**Pressure and the density of ZrHfCo4Si4 (Cmmm): locating a target value**

The task is to find the pressure at which ZrHfCo4Si4 (Cmmm) has a density of 8.00 g/cm³. A deviation of 0.02 g/cm³ is allowed. Each run is a calculation with PET-OMat-S, done in UPET. The runs can be done at 0, 2.5, 5 and 10 GPa. No other settings are possible.

Start with 0 GPa. The calculation returns 7.62 g/cm³. The value so far is too low. We know that pressure raises the density. So the next setting is 5 GPa, on the side this points to. It gives 7.83 g/cm³.

A linear estimate from the last two runs gives about 9.0 GPa. The nearest available setting is 10 GPa. There we get 8.01 g/cm³. Done. The setting 10 GPa gives 8.01 g/cm³, which meets the target of 8.00 g/cm³.

For reference, the runs are listed below in the order in which they were made.

```
pressure (GPa)	density (g/cm³)
0	7.62
5	7.83
10	8.01
```